The question here is at which pressure the mean nearest-neighbour distance of Sc2SiGeO7 (Cm) reaches 1.746 Å, within 0.001 Å. We answer it with MACE-MPA-0 calculations in MACE. The choice is limited to 0, 4, 8 and 12 GPa. Runs at other settings are not possible.

At 0 GPa, the first calculation gives 1.764 Å. The result so far is too high, and pressure usually brings the atoms closer together. On that basis the search continues with 4 GPa, which returns 1.754 Å. Following a straight line through the last two runs leads to roughly 7.2 GPa. The closest available setting, 8 GPa, yields 1.746 Å. This is within the tolerance, so the search ends here.